This search goes through 13 films that contain hafnium for an ionisation energy of 5.710 eV, within 0.200 eV. PBE calculations in VASP treat one candidate at a time.

Below is the band gap for each candidate, as found in earlier calculations.

```
candidate,crystal structure,film,band gap (eV)
Zr3Hf2O10(100),–,"9 Å, Hf at the surface",3.12
Li2HfF6(11-20),P-31m,10.1 Å,4.76
BaHfBiSb(11-20),R3m,4.4 Å,0.80
HfGeO4(001),I4_1/a,10.6 Å,3.52
CaHfTeO2(100),I4mm,3.8 Å,1.64
Li2HfN2(10-11),P-3m1,7.5 Å,0.95
Hf5S2O8(001),–,"13 Å, S at the surface",2.69
HfGeTe4(110),Cmc2_1,7.7 Å,0.48
ZrHfC2(10-10),R-3m,3.8 Å,0.39
Hf3W2O10(001),–,"8 Å, W at the surface",0.35
HfAlN2F(11-20),P-6m2,11.6 Å,0.58
Hf2Sn3O10(110),–,"7 Å, Hf at the surface",1.67
HfTiSi2C4(11-20),P3m1,6.5 Å,0.78
```

The choice is guided by earlier results for films that contain hafnium: where the band gap is larger, the ionisation energy is mostly higher as well.

For Li2HfN2(10-11), the first candidate, the ionisation energy comes out as 3.322 eV.

That is too low, so the next candidate has a larger band gap: Zr3Hf2O10(100), at 3.12 eV. It gives 5.164 eV.

A straight line through the last two results puts the target at a band gap of about 3.76 eV. HfGeO4(001) comes nearest among those left, at 3.52 eV, and gives 7.513 eV.

After three runs, no match has been found. The results and the guiding rule place the band gap of the wanted crystal between 3.12 eV and 3.52 eV, but no untried candidate lies in that interval. The nearest value came from Zr3Hf2O10(100): 5.164 eV.